Using AM05 in VASP 6.6.1, the minimum direct gap of 13 crystals of two elements is calculated one candidate at a time until one lies within 0.300 eV of 2.609 eV. The structures used here had been relaxed with r2SCAN in a previous step.

The following table lists the mean atomic mass of each candidate, which is already available.

| candidate | structure | mean atomic mass (u) |
|---|---|---|
| Ga3Fe | P4_2/mnm | 66 |
| CaF2 | rutile | 26 |
| TiO2 | Pbcn | 27 |
| SrO2 | Cmcm | 40 |
| CaF2 | fluorite | 26 |
| CaF2 | P6_3/mmc | 26 |
| HfO2 | C2/m | 70 |
| ZrO2 | C2/m | 41 |
| Ta2O5 | C2/c | 63 |
| CdP4 | P2_1/c | 47 |
| Ga2S3 | Cc | 47 |
| CaF2 | Pnma | 26 |
| In3Fe | P4_2/mnm | 100 |

Among crystals of two elements, a higher mean atomic mass has mostly gone with a smaller minimum direct gap in earlier results, and the search uses this as a guide.

1. We start with CaF2 (rutile), which gives 6.984 eV.
2. This lies above the target. With its higher mean atomic mass of 66 u, Ga3Fe is calculated next and gives 0.636 eV.
3. The value is too low, so we turn to CdP4, whose mean atomic mass is lower at 47 u. Its result is 0.613 eV.
4. The result for CdP4 moved away from the target, against the rule of thumb, so the mean atomic mass is not all that counts. The search continues. Being below the target, this calls for a lower mean atomic mass. TiO2, at 27 u, gives 2.625 eV.

With a result inside the tolerance, this is the crystal sought, found after four runs.